The target is a band gap of 0.517 eV, within 0.070 eV. There are 16 films that contain indium to choose from. Candidates are calculated one by one, using PBE in the unnamed code. The table below shows the mean nearest-neighbour distance for each candidate. These values come from earlier calculations.

```
candidate             crystal structure                    film  mean nearest-neighbour distance (Å)
Ga2InAu2(0001)                 P6_3/mmc                  13.2 Å                               2.6605
Al3InSb2P2(010)                      Cm                   4.2 Å                               2.4279
ScAlIn2N4(010)                       Cm                   5.2 Å                               1.9650
Ga2In2AsPN2(11-20)                    –   7 Å, P at the surface                               2.1675
Y3In2N5(11-20)                     R-3m                   3.4 Å                               2.1535
GaIn3N4(010)                         Cm                   7.0 Å                               2.0223
ScAl2InO6(001)                   P2_1/c                   5.1 Å                               1.8627
InAg3(111)                   Cu3Au type                   7.3 Å                               2.9734
Ga5In10As11P4(11-20)                  –  11 Å, P at the surface                               2.5335
MgIn5(10-10)                      P-62m                  20.2 Å                               3.2334
In3As2P(110)                          –  13 Å, P at the surface                               2.6219
YScAlInN4(010)                       Cm                   3.5 Å                               1.9281
InBPN(11-20)                       P3m1                   8.4 Å                               1.7698
GaIn4P5(11-20)                      R3m                   8.3 Å                               2.4962
AlInO3(11-20)                       R3m                   8.2 Å                               1.9046
Sr4In2PN(010)                      Amm2                   7.9 Å                               2.7142
```

Among films that contain indium, a larger mean nearest-neighbour distance mostly goes with a smaller band gap. Earlier results show this. We use it to pick the next candidate. The search begins with YScAlInN4(010). The band gap is 1.544 eV. The result is above the target. A crystal with a larger mean nearest-neighbour distance is needed. Ga5In10As11P4(11-20) has a mean nearest-neighbour distance of 2.5335 Å, and it gives 0.672 eV. A linear estimate points to a mean nearest-neighbour distance of roughly 2.6411 Å. Of the remaining crystals, In3As2P(110) is closest, with 2.6219 Å. The calculation gives 0.490 eV. This is the crystal we were looking for.